We ask which of 11 crystals of space group Imm2 that contain oxygen has a density of 5.5 g/cm³, within 0.3 g/cm³, and calculate the density one candidate at a time with PBEsol in VASP 6.6.1. The table lists the mean atomic mass of each candidate, which is already known.

```
candidate,mean atomic mass (u)
In4AgAu3O8,80.38
Na3P2NO6,20.08
SiGeSn2O8,38.84
LaAl2BiO6,49.78
BaSrTi2O6,41.67
KNO2,21.28
NaNO2,17.25
ScAl2InO6,30.97
LiNO2,13.24
Hf2WSiO8,58.07
Mg3Pb5O8,77.31
```

Earlier results for crystals of space group Imm2 that contain oxygen show that those with a higher mean atomic mass mostly have a higher density. This guides the choice of candidates.

1. The search starts with NaNO2 and yields 2.2 g/cm³.
2. Since the value lies below the target, we choose a higher mean atomic mass and calculate BaSrTi2O6 (41.67 u), which gives 5.6 g/cm³.

This crystal is the one the search looks for, so it ends here.